### Matching a wanted transverse speed of sound within a set of crystals of space group P3m1 that contain bismuth

Which of these 14 crystals of space group P3m1 that contain bismuth has a transverse speed of sound of 1.42 km/s, within 0.06 km/s? To find out, we calculate the transverse speed of sound candidate by candidate, with PET-MAD-S 1.6 in UPET.

The table below summarizes the mean nearest-neighbour distance of each candidate, taken from earlier calculations.

```
candidate      mean nearest-neighbour distance (Å)
Al2InBi3                                    2.7811
InCu2Pd2SnBi2                               2.6739
InCuPdBi                                    2.6737
HgPbBi2                                     2.9401
AlGa3Bi2As2                                 2.5389
AlInBiAs                                    2.5815
AuPdSnBi                                    2.7760
HgGeBi2                                     2.7940
CuAuSnBi                                    2.7021
ScAlBiN3                                    2.2107
Ga2InBi2P                                   2.6023
Al2BiAs                                     2.5460
GaInBiP                                     2.6012
GaBBi2                                      2.4869
```

For crystals of space group P3m1 that contain bismuth, earlier results suggest a simple trend: the mean nearest-neighbour distance and the transverse speed of sound tend to move in opposite directions, so a larger mean nearest-neighbour distance mostly means a lower transverse speed of sound. We let this trend guide the search.

Our starting candidate is GaInBiP. Its transverse speed of sound turns out to be 1.67 km/s. We are above the target, and a crystal with a larger mean nearest-neighbour distance comes next: InCuPdBi, at 2.6737 Å. Its result is 1.45 km/s. With this, the target of 1.42 km/s is met, and the search among the crystals ends.